The formation energy of crystals that contain cadmium and the choice of a candidate

The search is for a crystal among 9 crystals that contain cadmium whose formation energy is -1.985 eV/atom, within 0.040 eV/atom. Candidates are calculated one at a time with r2SCAN in VASP.

From earlier calculations, the mean nearest-neighbour distances of the candidates are as follows.

| candidate | mean nearest-neighbour distance (Å) |
|---|---|
| Mg2Zn3CdO6 (Cm) | 1.9819 |
| HgCdSe2 (P3m1) | 2.6669 |
| Mg2Cd6Se5S3 (Cm) | 2.5556 |
| Zn2Cd2HgTe5 (Cm) | 2.7171 |
| Cd3PbS4 (Pm-3m) | 2.7994 |
| Mg4CdSe2S3 (R3m) | 2.4866 |
| Cd4Te2SeS (R3m) | 2.6782 |
| Cd3TeSe2 (Cmc2_1) | 2.6875 |
| Zn3Cd3Te4SeS (Pm) | 2.5809 |

Since earlier results for crystals that contain cadmium mostly pair a larger mean nearest-neighbour distance with a higher formation energy, the candidates are chosen accordingly.

For Mg2Cd6Se5S3, the first candidate, the calculated formation energy is -0.953 eV/atom. This is too high, so a crystal with a smaller mean nearest-neighbour distance comes next: Mg2Zn3CdO6, with a mean nearest-neighbour distance of 1.9819 Å. It gives -1.984 eV/atom. The value matches -1.985 eV/atom within the tolerance, so this is the crystal sought.